**Finding the thickness of a film with (11-20) faces that gives Ti2CO (R-3m) a target surface energy**

The question here is at which thickness of a film with (11-20) faces the surface energy of Ti2CO (R-3m) reaches 2.91 J/m², within 0.01 J/m². We answer it with PBEsol calculations in Quantum ESPRESSO 7.5. You can choose from 4.5, 6, 7.5 and 9 Å. Other settings cannot be run.

Our first setting is 4.5 Å, which gives 2.97 J/m². With the first run at the end of the range already too high, every remaining candidate lies on one side. The workflow picks 6 Å and obtains 2.94 J/m².

We are getting closer but are not there yet, so we continue to 7.5 Å and obtain 2.91 J/m². The run at 7.5 Å gives 2.91 J/m², which is close enough to 2.91 J/m². That completes the search in three runs.